This entry records a search for the strain along [110] under uniaxial stress at which In5Bi3 (I4/mcm) attains a uniaxial stress of 0.11 GPa to within 0.01 GPa, using SevenNet-0 in SevenNet 0.13.0. Calculations for this entry are available only at -1.5, -0.75, +0.75 and +1.5 %.

Starting at −1.5 %, the calculation gives −0.12 GPa. So far the result is too low. It is known that more stretching needs more tensile stress, so −0.75 % is the natural next step, and it gives −0.06 GPa.

Taking a straight line through the previous two runs, the target falls at about +1.38 %, and the closest setting that can be used, +1.5 %, produces 0.11 GPa. The result lies within the allowed deviation from the target, so the search ends after three runs.